The question was which of 14 crystals that contain oxygen had a Young's modulus of 187.4 GPa, within 9.0 GPa. We calculated the Young's modulus one candidate at a time, with PBE in SIESTA.

Earlier work had computed the formation energy for all candidates. The values follow.

| candidate | formation energy (eV/atom) |
|---|---|
| SrZnO2 (P4/mmm) | −1.90 |
| Mg3ZnO4 (Cmmm) | −2.41 |
| HfSi2SnO8 (I-4m2) | −2.54 |
| Ba2TaSnO6 (Fm-3m) | −2.61 |
| KNbO3 (cubic perovskite) | −2.58 |
| Zn3CdO4 (P-43m) | −1.33 |
| MgHf2ZnO6 (R3) | −3.04 |
| PdO (P4_2/mmc) | −0.50 |
| ZrHfCd2O6 (R3) | −2.50 |
| YGaO3 (P3m1) | −2.67 |
| KNaO (half-Heusler) | −1.13 |
| Sr4Sb2O (I4/mmm) | −1.70 |
| K2MgO2 (Immm) | −1.62 |
| NaLuO2 (I4_1/amd) | −2.82 |

We relied on a trend seen in crystals that contain oxygen. Where the formation energy was higher, the Young's modulus was mostly lower. The next candidate was picked on that basis.

The first candidate was KNaO. Its Young's modulus came out as 23.9 GPa. That was too low. So a crystal with a lower formation energy came next: YGaO3, with −2.67 eV/atom. It gave 114.0 GPa. The result was below the target. We chose MgHf2ZnO6, whose formation energy was lower at −3.04 eV/atom. It gave 214.7 GPa. A straight line through the last two results put the target at a formation energy of about −2.94 eV/atom. Of the crystals left, NaLuO2 came nearest, with −2.82 eV/atom. It gave 142.7 GPa. The search ended without a match. The results so far and the search rule put the wanted formation energy between −3.04 eV/atom and −2.82 eV/atom. No untried candidate lay in that range. The closest result was that of MgHf2ZnO6, at 214.7 GPa.